Which of 15 crystals of space group C2/m has a maximum zone-centre phonon frequency without LO shift of 470.6 cm⁻¹, within 20.0 cm⁻¹? The maximum zone-centre phonon frequency without LO shift is calculated with PBEsol in VASP 6.6.1, one candidate at a time.

Values of mean nearest-neighbour distance for the candidates are known from earlier calculations and are given in the following table.

```
candidate  mean nearest-neighbour distance (Å)
Al7Co                                   2.6332
Ga2Si2O7                                1.6888
Ag5BrCl4                                2.6986
Li2CdGeO4                               1.9807
SiGe3                                   2.4095
Na2AlCoO4                               2.0198
Lu2ScAlO6                               1.9734
ScAlO3                                  1.8293
Al3InO6                                 1.8348
YSc4N5                                  2.2206
NbAs2                                   2.5976
NbSb2                                   2.8398
NbP2                                    2.4475
W3Si4Ge2                                2.6018
Sc4GaN5                                 2.1972
```

Earlier results for crystals of space group C2/m show that those with a larger mean nearest-neighbour distance mostly have a lower maximum zone-centre phonon frequency without LO shift. This trend, which holds for crystals of space group C2/m, was used to guide the choice.

First run, ScAlO3: maximum zone-centre phonon frequency without LO shift 772.1 cm⁻¹. To bring the value down, YSc4N5 is calculated (mean nearest-neighbour distance 2.2206 Å, larger): 611.6 cm⁻¹. The target corresponds, by a straight line through the two latest results, to a mean nearest-neighbour distance of about 2.5644 Å. NbAs2 is closest at 2.5976 Å. It gives 296.4 cm⁻¹. By the linear estimate, the mean nearest-neighbour distance should be about 2.3892 Å. Nearest among the remaining crystals: SiGe3, 2.4095 Å, giving 458.5 cm⁻¹. Result accepted: SiGe3, with 458.5 cm⁻¹ against a target of 470.6 cm⁻¹, after four runs in all.